### Search among crystals of space group Imm2 that contain nitrogen for a target density

Target: density of 4.913 g/cm³ (tolerance 0.200 g/cm³). Candidates: 9 crystals of space group Imm2 that contain nitrogen. Method: LDA, GPAW 26.7.0, one candidate per run. Mean atomic mass is already known for each candidate:

| candidate | mean atomic mass (u) |
|---|---|
| YScInN3 | 48.45 |
| B4P3N | 18.77 |
| YScBN3 | 31.12 |
| In3As2N | 84.72 |
| Ge2N2O | 37.85 |
| Si3Ge3N8 | 29.59 |
| B4PN3 | 14.53 |
| TaNbN2 | 75.47 |
| Ga4PN3 | 43.99 |

The choice of the next candidate follows a trend seen in earlier results for crystals of space group Imm2 that contain nitrogen: a higher mean atomic mass mostly comes with a higher density.

First calculated: B4PN3, with a density of 2.361 g/cm³.

Since the value is below the target, Ge2N2O is chosen for its higher mean atomic mass (37.85 u). Result: 4.621 g/cm³.

Linear estimate from the last two results: mean atomic mass ≈ 40.86 u. Nearest remaining candidate: Ga4PN3 (43.99 u), result 5.492 g/cm³.

Status: no match. Expected mean atomic mass range, from the results so far and the search rule: 37.85 u to 43.99 u. Untried candidates in that range: none. Closest result: Ge2N2O, with 4.621 g/cm³.